Adjusting strain along [100] under uniaxial stress to reach a specified mean nearest-neighbour distance in ScTaO4 (Cmc2_1)

For ScTaO4 (Cmc2_1), the strain along [100] under uniaxial stress is varied until the mean nearest-neighbour distance comes to 1.9663 Å, within 0.0010 Å. The calculations use r2SCAN in VASP. No settings other than -1.2, 0, +1.2 and +2.4 % can be run.

Run 1, at 0 %: 1.9570 Å. The search moves to +1.2 %, because the value is too low and stretching a crystal usually moves its atoms apart. At +1.2 % the result is 1.9627 Å. A linear estimate from the last two runs puts the target near +2.0 %. The next run is at +2.4 %, the closest setting available, and gives 1.9684 Å. The target, 1.9663 Å, lies between the results for +1.2 % and +2.4 %, which are adjacent settings. Both miss the tolerance. Closest: +2.4 % (1.9684 Å). A straight line between the two points gives about +2.0 %.